Search among crystals that contain nickel for a target maximum zone-centre phonon frequency without LO shift

Which of 10 crystals that contain nickel has a maximum zone-centre phonon frequency without LO shift of 409 cm⁻¹, within 9 cm⁻¹? The maximum zone-centre phonon frequency without LO shift is calculated for one candidate at a time, with PBE in the unnamed plane-wave code. Values of the volume per atom from earlier calculations are given below for all candidates.

| candidate | volume per atom (Å³) |
|---|---|
| Ni3Se2S (Cmcm) | 17.447 |
| MnNi6O8 (Fm-3m) | 9.867 |
| CoNi3Si8 (Pmmm) | 13.199 |
| Ni2AuSn (Heusler) | 14.920 |
| Ni3PtGe4 (Pm) | 14.553 |
| NiCu3Au2Sn2 (Pm) | 16.015 |
| Ni3PdSi4 (P2_1/m) | 12.963 |
| Zn2NiCu (Pmmm) | 12.548 |
| Al5NiPt2Ru2 (P4mm) | 13.746 |
| Ni2SiGe (P2_1/m) | 12.983 |

For crystals that contain nickel, earlier results indicate that the maximum zone-centre phonon frequency without LO shift mostly falls as the volume per atom rises. Candidates were therefore chosen on this basis.

The search begins with Al5NiPt2Ru2, which gives 373 cm⁻¹. With the result too low, CoNi3Si8 is taken next, as its volume per atom of 13.199 Å³ is smaller. It gives 413 cm⁻¹. The target of 409 cm⁻¹ is matched within the tolerance by this crystal, and the search was closed after two runs.